A target electron affinity among films that contain tin

The question here is which of 11 films that contain tin has an electron affinity of 6.17 eV, within 0.10 eV. The electron affinity is calculated for one candidate at a time with PBE in VASP 6.6.1. Values of the mean nearest-neighbour distance, known from earlier calculations, are collected below for all candidates.

| candidate | crystal structure | film | mean nearest-neighbour distance (Å) |
|---|---|---|---|
| PbSnS2(11-20) | R-3m | 4.2 Å | 2.662 |
| SiSnC2(11-20) | P3m1 | 5.0 Å | 1.905 |
| SnPb4Se5(11-20) | R-3m | 8.7 Å | 2.861 |
| MgSnN2(11-20) | P3m1 | 6.9 Å | 2.025 |
| Cs2SnCl6(100) | Fm-3m | 15.2 Å | 2.744 |
| Sn2TeS3(110) | Imm2 | 16.3 Å | 2.631 |
| MgSnS2(110) | P4/mmm | 5.6 Å | 2.554 |
| K2Sn2SbAs(11-20) | P3m1 | 8.7 Å | 2.959 |
| GeSnO4(010) | P2_12_12 | 7.7 Å | 1.872 |
| Sn3S2O4(100) | – | 7 Å, S at the surface | 2.151 |
| CdSnO3(001) | C2/m | 14.4 Å | 2.083 |

Earlier results for films that contain tin show that those with a larger mean nearest-neighbour distance mostly have a smaller electron affinity. This guides the choice among the candidates.

Starting with MgSnS2(110), the calculation gives 3.03 eV. The result is too low, so the next candidate should have a smaller mean nearest-neighbour distance: GeSnO4(010), at 1.872 Å, which gives 6.11 eV. With this result inside the tolerance, the search among crystals ends after two runs.